The task is to find, among 17 crystals that contain cobalt, one with a mean nearest-neighbour distance of 2.53 Å, within 0.03 Å. Candidates are calculated one by one with CHGNet 0.3.0 in the chgnet package.

The mean atomic mass is known for every candidate. It is given below:

\begin{tabular}{lrr}
\hline
candidate & structure & mean atomic mass (u) \\
\hline
CoPtO2 & R-3m & 71.50 \\
AlCo & WC type & 42.96 \\
FeCoNiCu & Pmm2 & 59.25 \\
CoPt & R-3m & 127.01 \\
Co2CuS4 & spinel & 44.24 \\
Fe5Co3 & Im-3m & 57.00 \\
MnCoS2 & R-3m & 44.50 \\
CoNi2Si6 & Immm & 38.31 \\
Co2NiSi6 & Immm & 38.34 \\
Al4Co3Ni & R3 & 42.93 \\
HfCo & CsCl type & 118.71 \\
FeCo3 & P4/mmm & 58.16 \\
Zr2HfCo6Si6 & C2/m & 58.87 \\
MnCoB2 & Pmn2\_1 & 33.87 \\
CoSn & NiAs type & 88.82 \\
Co3O4 & Fd-3m & 34.40 \\
CoRu5Sn6 & C2/m & 106.38 \\
\hline
\end{tabular}

The choice is guided by earlier results. For crystals that contain cobalt, a higher mean atomic mass mostly means a larger mean nearest-neighbour distance.

CoPt is calculated first and gives 2.65 Å. This is too high. The next candidate should have a lower mean atomic mass. CoRu5Sn6, at 106.38 u, gives 2.70 Å. CoRu5Sn6 does not follow the rule of thumb. Its result lies further from the target. The mean atomic mass is clearly not the only factor, and the search goes on. Since the result is too high, the next choice is CoSn, with a lower mean atomic mass of 88.82 u. The calculation gives 2.53 Å. This crystal is the one we were looking for. The search ends after three runs.